**Mean nearest-neighbour distance of Mo (bcc) as a function of pressure**

This section determines the pressure at which the mean nearest-neighbour distance of Mo (bcc) reaches 2.6976 Å, within 0.0030 Å, using PBE+rVV10L calculations in VASP. Calculations are available only at the settings 0, 5, 10 and 20 GPa.

Starting at 0 GPa, the calculation returns 2.7299 Å. Physical reasoning fixes the next step. The present value is too high, and pressure usually brings the atoms closer together, so the search continues with 10 GPa, giving 2.6986 Å. This is within the tolerance, and the search ends after two runs.